This section searches 11 crystals that contain thulium for a volume per atom of 18.6 Å³ within 0.2 Å³, calculating one candidate after another with PBE in VASP 6.6.1.

The mean atomic mass of each candidate, known beforehand, is given in the table.

| candidate | mean atomic mass (u) |
|---|---|
| Tm3Fe2Ge3 (Cmcm) | 104.55 |
| TmVP4 (Pbam) | 57.29 |
| DyTmFe4Ni6 (Pmmm) | 75.58 |
| TmZn2CoAs3 (Pnma) | 83.34 |
| TmGa4Ni (Cmcm) | 84.42 |
| TmAl8Fe4 (I4/mmm) | 46.78 |
| TmFe4As2 (P4_2/mnm) | 77.45 |
| Tm3FeSi3 (C2/m) | 92.41 |
| Tm3Ni7B2 (P6_3/mmc) | 78.27 |
| TmYFe4Ge4 (P4/mmm) | 77.17 |
| TmNi2Si2 (I4/mmm) | 68.50 |

Earlier results for crystals that contain thulium show that those with a higher mean atomic mass mostly have a larger volume per atom. This guides the choice of the next candidate. The first run, on Tm3Ni7B2, yields 12.9 Å³. Too low. Next: Tm3Fe2Ge3, with a higher mean atomic mass (104.55 u). Result: 18.7 Å³. The tolerance is met, and this crystal is the one looked for. The search took two runs.